Which of 11 crystals that contain zirconium has a density of 5.918 g/cm³, within 0.060 g/cm³? The density is calculated one candidate at a time with r2SCAN in the unnamed code.

For each candidate, the mean atomic mass is known in advance. The values are:

| candidate | mean atomic mass (u) |
|---|---|
| Ba3ZrSn2O9 (P-3m1) | 58.98 |
| ZrHfTi2O8 (Cmm2) | 41.12 |
| ZrMoC2 (P3m1) | 52.80 |
| Sr2ZrRuO6 (I4/m) | 46.35 |
| ZrVMo2 (P2/m) | 83.52 |
| Ba4Zr5PbO15 (Cmmm) | 58.10 |
| ZrHf2SiO8 (Pmmm) | 50.36 |
| BaSrZrNbO6 (F-43m) | 50.51 |
| CsLaZrHfO6 (Amm2) | 63.75 |
| Zr2HfTiSe8 (I-42m) | 86.71 |
| Zr3InN4 (Pm-3m) | 55.57 |

Earlier data on crystals that contain zirconium show a trend. A higher mean atomic mass mostly comes with a higher density. A first calculation on ZrVMo2 gives 8.457 g/cm³. To bring the value down, a crystal with a lower mean atomic mass is chosen. This is Sr2ZrRuO6 (46.35 u), which gives 5.923 g/cm³. This crystal is the one that was looked for.